We sought the thickness of a film with (11-20) faces at which the surface energy of Sc2SeC (R3m) reaches 0.870 J/m², within 0.030 J/m², using r2SCAN calculations in the unnamed plane-wave code. Runs can be carried out only at 5.7, 7.6, 9.5 and 11.4 Å, with no intermediate settings.

A first calculation at 9.5 Å gives a value of 0.719 J/m². Being too low, this value called for a second run to establish the direction, and at 7.6 Å we find 0.761 J/m². This moves toward the target without reaching it, and the next run, further on at 5.7 Å, yields 0.858 J/m². With this result inside the tolerance, the search stops, having taken three runs in total.